The aim of this part of the work was to locate the share of Mg replaced by Cd for which the band gap of Mg4SiSnO8 (F-43m) equals 1.9 eV within a tolerance of 0.1 eV. The calculations were carried out with PW91 in SIESTA. The crystal structures used in these calculations had been relaxed beforehand with PBEsol. Since runs are possible only at 0, 25, 50, 75 and 100 %, the answer is restricted to these values.

Starting at 50 %, we obtain 1.4 eV. This value is too low, and since a single run does not show in which direction to proceed, a second calculation was performed at 75 %, giving 0.9 eV. Drawing a straight line through the last two points suggests that the target is reached at roughly 25 %. At the nearest available setting, 25 %, the calculation yields 1.9 eV. This value lies within the tolerance, so the search was complete after three runs.